# Uniaxial strain along z and the volume per atom of Rh (fcc)

The task for Rh (fcc) is to find the uniaxial strain along z that brings its volume per atom to 14.51 Å³, within 0.04 Å³, using PBE calculations in the unnamed plane-wave code. Only -3, -2.5, -2, -1, -0.5, 0, +0.5, +1, +2 and +3 % are available as settings for the runs.

Run 1, at 0 %, comes out at 14.07 Å³. Current result is too low, and stretching a crystal usually gives it more volume. That points to +2 %, which comes out at 14.35 Å³. The target should fall at about +3.14 %, going by a straight line through the last two runs. +3 % is the nearest available choice and gives 14.49 Å³. That is within tolerance, so the search stops here.